Search over the share of Cs replaced by Ba for a target lattice parameter b in Cs2Te3 (Cmc2_1)

At which share of Cs replaced by Ba does Cs2Te3 (Cmc2_1) attain a lattice parameter b of 11.776 Å (tolerance 0.050 Å)? This is addressed with r2SCAN calculations performed in VASP. Calculations are available only at the following settings: 0, 8.33, 12.5 and 25 %.

At 25 %, the initial calculation yields 11.371 Å. With the first result, obtained at the end of the range, lying below the target, the remaining candidates all lie on one side. 8.33 % follows and yields 11.911 Å. The linear estimate is 12.5 %. The nearest setting, 12.5 %, is calculated next and gives 11.777 Å. This agrees with the target within the tolerance. The search ends after three runs.